Among 8 films that contain oxygen, we looked for one with a minimum direct gap of 2.47 eV, within 0.05 eV. The minimum direct gap was calculated with PBE in GPAW 26.7.0, candidate by candidate. We started from earlier results. The table gives the mean nearest-neighbour distance for each candidate.

```
candidate       crystal structure                   film  mean nearest-neighbour distance (Å)
Bi2SeO2(101)               I4/mmm                 11.2 Å                               2.3604
GeO2(0001)                 P3_121                 11.5 Å                               1.7707
MgO(0001)                P6_3/mmc                  8.5 Å                               2.0341
Si2SO3(0001)                    –  7 Å, S at the surface                               1.6873
LuYO3(11-20)                 P3m1                  3.6 Å                               2.0946
NbBO4(110)               I4_1/amd                  6.7 Å                               1.5811
Sr2HfSnO6(100)               I4/m                  8.7 Å                               2.1256
Ba2YTaO6(110)               Fm-3m                  6.0 Å                               2.1223
```

Earlier results for films that contain oxygen showed a pattern. Those with a larger mean nearest-neighbour distance mostly had a smaller minimum direct gap. This guided the choice.

1. We started with Bi2SeO2(101). It gave 1.51 eV.
2. That was too low. So a crystal with a smaller mean nearest-neighbour distance came next: MgO(0001), with 2.0341 Å. It gave 3.49 eV.
3. A linear estimate placed the target at a mean nearest-neighbour distance of about 2.2022 Å. Among the remaining crystals, Sr2HfSnO6(100) was closest at 2.1256 Å. It came out at 2.48 eV.

Sr2HfSnO6(100) gave 2.48 eV. That met the target of 2.47 eV, after three runs.